## Search for a specified shear modulus in crystals that contain sodium

The aim is to find, among 15 crystals that contain sodium, one whose shear modulus equals 10.3 GPa within 1.0 GPa. Candidates are calculated one at a time with PET-OMAD-S, using UPET 0.3.1. Earlier calculations provide the volume per atom of each candidate, listed as follows.

| candidate | structure | volume per atom (Å³) |
|---|---|---|
| NaTiS2 | R-3m | 17.5 |
| NaAu2 | cubic Laves | 19.7 |
| Na2Co4CuAgO8 | P-1 | 9.6 |
| NaMgAs | P4/nmm | 22.8 |
| Na7LiS4 | P-43m | 22.1 |
| Na3LiI4 | P-43m | 40.6 |
| KNaSe | half-Heusler | 31.7 |
| NaLiGe2 | C2 | 20.1 |
| KNa3Br4 | Pm-3m | 28.8 |
| KNaAl2Te4 | I422 | 29.6 |
| Na2Zn3Te4 | P-43m | 29.6 |
| NaZnF3 | cubic perovskite | 12.7 |
| Na2Ca3Te4 | P-43m | 40.6 |
| BaNaAs | P-6m2 | 30.2 |
| NaLi3Br4 | Pm-3m | 21.6 |

Among crystals that contain sodium, a larger volume per atom mostly goes with a lower shear modulus, according to earlier results. The search uses this trend.

The calculation begins with Na7LiS4 and yields 15.7 GPa. This is above the target, so a crystal with a larger volume per atom is next: KNa3Br4, with 28.8 Å³. It gives 10.7 GPa. It is the crystal that was looked for, and the search ends here.